Which of 11 crystals of space group P6_3 has a density of 5.367 g/cm³, within 0.090 g/cm³? The density was calculated with PBEsol in VASP 6.6.1, one candidate at a time.

Below are the candidates with their mean atomic mass, a property known in advance.

```
candidate  mean atomic mass (u)
SnSiO4                    35.13
YH3O3                     19.99
KGaSnO4                   41.65
GaI3O9                    45.72
TiSiO4                    23.32
GeSnO4                    42.56
KGaGeO4                   35.06
KGaSiO4                   28.70
NaIO3                     39.58
CuIO3                     47.69
CsNaBeF4                  34.41
```

Among crystals of space group P6_3, a higher mean atomic mass has mostly gone with a higher density in earlier results, and the search uses this. Starting with KGaSnO4, the calculated density is 3.854 g/cm³. Below the target, so the search turns to a higher mean atomic mass. For GaI3O9, with a mean atomic mass of 45.72 u, the result is 5.371 g/cm³. The calculation for GaI3O9 gives 5.371 g/cm³, which meets the target of 5.367 g/cm³. In total the search used two runs.